## Which of the crystals of space group P6_3mc has the wanted band gap

Question: which of the 15 crystals of space group P6_3mc reaches a band gap of 0.750 eV, within 0.080 eV? It is answered by calculating one candidate at a time with WC in FLEUR MaX-R8.1. The crystal structures were relaxed beforehand with another method, PBEsol.

Each candidate's mean atomic mass is listed here:

| candidate | mean atomic mass (u) |
|---|---|
| ZrAlWC | 78.5 |
| ZnS | 48.7 |
| NbAlWC | 78.9 |
| TaNbCr4 | 80.3 |
| Cd2SeS | 84.0 |
| ZnSe | 72.2 |
| MoC | 54.0 |
| Ge3Pb | 106.3 |
| Zn3SeS2 | 56.5 |
| Zn2GeO3 | 41.9 |
| KZnSb | 75.4 |
| HfSiC2 | 57.6 |
| AlGa2N3 | 34.7 |
| TaSiC2 | 58.3 |
| KSnSb | 93.2 |

Guide for the choice: in earlier results for crystals of space group P6_3mc, the band gap is mostly smaller where the mean atomic mass is higher.

Starting with Ge3Pb, the result is 0.000 eV. That is too low, so a crystal with a lower mean atomic mass comes next: Cd2SeS, with a mean atomic mass of 84.0 u. It gives 0.603 eV. From the last two results, a linear estimate points to a mean atomic mass of about 78.6 u. Of the remaining crystals, ZrAlWC, at 78.5 u, is nearest. It gives 0.000 eV. The rule of thumb fails for ZrAlWC, whose result moved away from the target. Since mean atomic mass does not settle it alone, the search goes on. Since the value is too low, the search moves to a lower mean atomic mass. The choice is TaSiC2 (58.3 u), which gives 0.000 eV. Too low. Next is Zn2GeO3, chosen for its lower mean atomic mass of 41.9 u, and it gives 0.779 eV. This is the crystal that was looked for, so the search ends here.